Target: a band gap of 1.620 eV for MgBe3Ge4P8 (C2), to within 0.010 eV. Variable: biaxial strain in the (001) plane. Calculations: HSE06, VASP. Calculations are available only at -2.25, -1.5, -0.75 and 0 %.

At 0 %, the calculation yields 1.750 eV. The value from the first run, taken at the outermost setting, was too high. This left one side of the range open, and -1.5 % was tried next, with the result 1.623 eV. This meets the target within the tolerance. No further runs were made.